We look for the biaxial strain in the (0001) plane that gives MnFe2 (CdI2 type) a volume per atom of 9.60 Å³, to within 0.03 Å³, using LDA in GPAW. We can run the calculations only at -4.5, -3, -1.5 and 0 %.

First run at 0 %: 9.80 Å³. We know that stretching a crystal usually gives it more volume. With the value too high, the next setting is −3 %, and it returns 9.36 Å³. The linear estimate from the last two runs points to −1.4 %. We run at −1.5 %, the closest setting we have, and get 9.58 Å³. That is within the tolerance. The search takes three runs in total.

Here are the runs from this entry, in the order they ran.

```
strain (%),volume per atom (Å³)
0,9.80
-3,9.36
-1.5,9.58
```